The question is at which biaxial strain in the (100) plane the mean nearest-neighbour distance of Ba2ZrNbO6 (P4/mmm) reaches 2.164 Å, within 0.003 Å. Calculations with PBEsol in CP2K 2026.2 answer it. The permitted settings are -4.5, -3, -1.5 and 0 %. Runs at other settings are not possible.

A first calculation at 0 % yields 2.234 Å. The value so far is too high. It is known that stretching a crystal usually moves its atoms apart. The next setting is chosen on the side this points to. That setting is −1.5 %. It gives 2.212 Å. Drawing a straight line through the last two results gives about −4.8 %. The closest setting available is −4.5 %. It yields 2.165 Å. This is close enough to the target. No further runs are needed.